Screening of crystals that contain sodium for band gap

The search seeks, among 9 crystals that contain sodium, one with a band gap of 2.70 eV to within 0.10 eV, calculating each candidate in turn with r2SCAN in the unnamed code.

The table lists the mean nearest-neighbour distance of each candidate as obtained in earlier calculations.

<table>
<tr><th>candidate</th><th>mean nearest-neighbour distance (Å)</th></tr>
<tr><td>NaSc2CuTe4 (P4/mmm)</td><td>2.9214</td></tr>
<tr><td>Na3CrBr6 (P-31c)</td><td>2.6520</td></tr>
<tr><td>NaAlGa (P4/nmm)</td><td>2.8040</td></tr>
<tr><td>NaLiNbSbO6 (R3)</td><td>1.9954</td></tr>
<tr><td>NaBiS2 (Fdd2)</td><td>2.6955</td></tr>
<tr><td>KNaH2Se2 (Pm)</td><td>1.9445</td></tr>
<tr><td>Na3ClO (Pm-3m)</td><td>2.4181</td></tr>
<tr><td>NaBiS2 (P-6m2)</td><td>2.6467</td></tr>
<tr><td>Na2GaInS4 (I-4)</td><td>2.4286</td></tr>
</table>

The choice is guided by earlier results for crystals that contain sodium, in which the band gap is mostly smaller where the mean nearest-neighbour distance is larger.

Starting with KNaH2Se2, the result is 3.02 eV.

Too high, so the search turns to a larger mean nearest-neighbour distance, choosing NaLiNbSbO6 (1.9954 Å), which gives 3.44 eV.

NaLiNbSbO6 moves the result away from the target, so more than mean nearest-neighbour distance matters. To lower the result, Na3ClO, with a larger mean nearest-neighbour distance of 2.4181 Å, is calculated next: 2.74 eV.

Na3ClO meets the target of 2.70 eV with 2.74 eV, after three runs.